Searching crystals of space group P4/nmm for a target maximum zone-centre phonon frequency without LO shift

The task is to find, among 12 crystals of space group P4/nmm, a crystal with a maximum zone-centre phonon frequency without LO shift of 310.0 cm⁻¹, to within 10.0 cm⁻¹. Each candidate is calculated separately with PET-MAD-S 1.6+D3(BJ) in UPET.

Known values of the mean nearest-neighbour distance from earlier calculations are given for all candidates in the table below.

```
candidate,mean nearest-neighbour distance (Å)
ZnSe,2.497
PbO,2.317
SrPbF4,2.322
BaO,2.585
LaBiS2O,2.514
BaPbF4,2.379
SrPbCl4,2.822
SrPbBr4,2.980
CaPbF4,2.274
CuI,2.640
SrPbH4,2.213
CuBr,2.490
```

The search is guided by earlier results for crystals of space group P4/nmm: where the mean nearest-neighbour distance is larger, the maximum zone-centre phonon frequency without LO shift is mostly lower. First we calculate CaPbF4: the maximum zone-centre phonon frequency without LO shift is 457.2 cm⁻¹. Since the value is above the target, the next choice is BaPbF4, whose mean nearest-neighbour distance is larger at 2.379 Å. The result is 426.4 cm⁻¹. The last two results, joined by a straight line, point to a mean nearest-neighbour distance near 2.776 Å. Running SrPbCl4, whose mean nearest-neighbour distance of 2.822 Å is the nearest among those left, gives 263.4 cm⁻¹. Drawing a straight line through the last two results gives a mean nearest-neighbour distance of about 2.695 Å for the target. Next, then, is CuI (2.640 Å), with 162.3 cm⁻¹. Against expectation, CuI moved the result away from the target. The mean nearest-neighbour distance alone does not decide, and the search continues. Since the value is below the target, the next choice is LaBiS2O, whose mean nearest-neighbour distance is smaller at 2.514 Å. The result is 497.6 cm⁻¹. A straight line through the last two results puts the target at a mean nearest-neighbour distance of about 2.584 Å. Of those left, BaO comes nearest (2.585 Å), and it gives 304.5 cm⁻¹. The result matches the target of 310.0 cm⁻¹, so this is the crystal sought. The search ends after six runs.